The task is to find, among 10 crystals that contain cadmium, one whose minimum direct gap is 0.775 eV within 0.030 eV. The minimum direct gap comes from vdW-DF-cx calculations in SIESTA, run for one candidate at a time. Before these calculations, the structures had been relaxed with PBE. Here is the mean atomic mass for all candidates, which was known beforehand.

\begin{tabular}{lrr}
\hline
candidate & structure & mean atomic mass (u) \\
\hline
ZnCdSn2O6 & R3 & 51 \\
Zn2CdHgS4 & P3m1 & 72 \\
ZnIn4CdO8 & F-43m & 55 \\
HfCd2SnO6 & I4/m & 62 \\
ZrHfCd2O6 & I4/m & 59 \\
HfCd2PbO6 & I4/m & 71 \\
AlInCdO4 & Imma & 45 \\
HfTiCd2O6 & I4/m & 55 \\
MgZn4CdO6 & Cm & 41 \\
BaCdSbF & P4/nmm & 98 \\
\hline
\end{tabular}

Earlier results for crystals that contain cadmium show that those with a higher mean atomic mass mostly have a smaller minimum direct gap. That guides the choice of the next candidate.

1. I started with HfTiCd2O6 and got a minimum direct gap of 1.431 eV.
2. The last result lies above the target. Going to a higher mean atomic mass, the choice is BaCdSbF with 98 u, giving 0.369 eV.
3. The result is below the target, so I moved to a crystal with a lower mean atomic mass, namely Zn2CdHgS4 at 72 u. It gives 0.720 eV.
4. A straight line through the last two results puts the target at a mean atomic mass of about 68 u. Of the remaining candidates, HfCd2PbO6 comes closest with 71 u, and it gives 0.764 eV.

That matches the target within the tolerance, so the search stops with this crystal.